# Setting the mean nearest-neighbour distance of Si13Ge (R3m) through the choice of biaxial strain in the (0001) plane

We look for the biaxial strain in the (0001) plane that brings the mean nearest-neighbour distance of Si13Ge (R3m) to 2.3549 Å, to within 0.0008 Å, with Tersoff calculations run in LAMMPS. Calculations are limited to the settings 0, +1.2, +2.4 and +3.6 %.

A first calculation at +1.2 % yields 2.3604 Å. The value so far is too high. Since stretching a crystal usually moves its atoms apart, the next setting is 0 %, which gives 2.3544 Å. That meets the target 2.3549 Å within the tolerance. Search complete after two runs.